# Which of the crystals of space group Fm-3m that contain silver reaches a wanted density

Here I try to find, out of 8 crystals of space group Fm-3m that contain silver, one whose density is 9.33 g/cm³ within 0.20 g/cm³. Each candidate is calculated separately with LDA in GPAW.

I already have the mean atomic mass for every candidate, as listed here.

```
candidate   mean atomic mass (u)
Cs2InAgCl6                 70.12
Cs2AgBiBr6                106.21
Li3Ag                      32.17
Cs2AgSbCl6                 70.81
Al7Ag                      37.09
Cs2AgBiF6                  69.67
Cs2AgBiCl6                 79.54
AgW3                      164.85
```

I chose candidates with this in mind: among crystals of space group Fm-3m that contain silver, earlier results show that the density is mostly higher where the mean atomic mass is higher.

For Cs2AgBiCl6, the first candidate, I get 4.58 g/cm³. To bring the value up, I pick Cs2AgBiBr6, with a higher mean atomic mass (106.21 u), and get 5.30 g/cm³. The result is too low. I move to a higher mean atomic mass and try AgW3 (164.85 u), which gives 17.60 g/cm³. The search ends here with no match. Judging by what I have computed and by the rule I followed, the mean atomic mass should lie between 106.21 u and 164.85 u. Among the candidates I have not yet tried, none lies there. Of all the crystals I did compute, Cs2AgBiBr6 came closest, with 5.30 g/cm³.